For Li6HS2I (C2), we search for the biaxial strain in the (001) plane at which the band gap equals 3.16 eV within 0.01 eV. All runs use PBE+D3(BJ) in Quantum ESPRESSO. The calculations start from structures already relaxed with PBEsol. Only -3, -1.5, 0, +1.5 and +3 % are available as settings for the runs.

The search begins at 0 %, which gives 3.12 eV.

The value is too low. A single run cannot show the direction, so a second run at +3 % follows and gives 3.19 eV.

A linear estimate puts the target at about +1.7 %. The closest available setting is +1.5 %, which yields 3.15 eV.

We accept this result, since it falls within the tolerance around the target 3.16 eV. The search ends after three runs.